Which of 12 films that contain calcium has a work function of 3.87 eV, within 0.05 eV? We calculate the work function for one candidate at a time, with PBEsol in Quantum ESPRESSO.

For each candidate, the mean nearest-neighbour distance from earlier calculations is listed below.

| candidate | crystal structure | film | mean nearest-neighbour distance (Å) |
|---|---|---|---|
| Ca2N(11-20) | R-3m | 5.3 Å | 2.224 |
| CaSi2(11-20) | CdI2 type | 7.8 Å | 2.622 |
| Sr2Ca3(110) | – | 10 Å, Sr at the surface | 3.807 |
| CaCoNiP2(100) | I-4m2 | 3.8 Å | 2.257 |
| Sr2CaLa3(11-20) | – | 12 Å, Ca at the surface | 3.515 |
| Ca3Co6Sb2As4(101) | – | 11 Å, Sb at the surface | 2.419 |
| Ca3Sc2Si5(001) | – | 10 Å, Sc at the surface | 2.677 |
| CaHgSb(10-10) | P-62m | 20.7 Å | 3.032 |
| Sr2Ca3Si5(100) | – | 11 Å, Sr at the surface | 2.725 |
| Ca3MgHg(100) | – | 8 Å, Mg at the surface | 3.149 |
| Ca3Hg2(100) | P4/mbm | 8.4 Å | 3.087 |
| Ba2Ca5(100) | C2/m | 19.7 Å | 3.827 |

The choice is guided by earlier results for films that contain calcium: there, a larger mean nearest-neighbour distance mostly means a smaller work function.

We start with Ca3Co6Sb2As4(101). Its work function comes out as 4.49 eV.

The result is above the target, so the next candidate has a larger mean nearest-neighbour distance. CaHgSb(10-10), at 3.032 Å, gives 3.32 eV.

A linear estimate from the last two results places the target near a mean nearest-neighbour distance of 2.744 Å. The closest remaining candidate is Sr2Ca3Si5(100), at 2.725 Å, which gives 3.23 eV.

Sr2Ca3Si5(100) breaks the rule of thumb, moving the result away from the target. So mean nearest-neighbour distance is not all that counts, and the search goes on. Since the value is too low, we pick CaSi2(11-20), whose mean nearest-neighbour distance is smaller at 2.622 Å. The result is 3.89 eV.

That matches the target of 3.87 eV, so this crystal is the one sought. The search ends after four runs.